### Search over strain along [001] under uniaxial stress for a chosen band gap of Al2GaSb3 (I-4m2)

I looked for the strain along [001] under uniaxial stress that gives Al2GaSb3 (I-4m2) a band gap of 1.965 eV, allowing 0.008 eV either way. The calculations use PBE0 in VASP 6.6.1. The geometries come from an earlier relaxation with PBEsol. The available runs cover -1, -0.5, 0, +0.5 and +1 % and nothing in between.

Starting at +0.5 %, I obtain 2.089 eV. Since the result is too high and one point gives no direction, I add a run at +1 %. It gives 2.123 eV. From a straight line through the last two runs I expect the target near −1.32 %, so I go to −1 %, the closest available. The result is 1.970 eV. That is within the tolerance, so I ended the search here after three runs.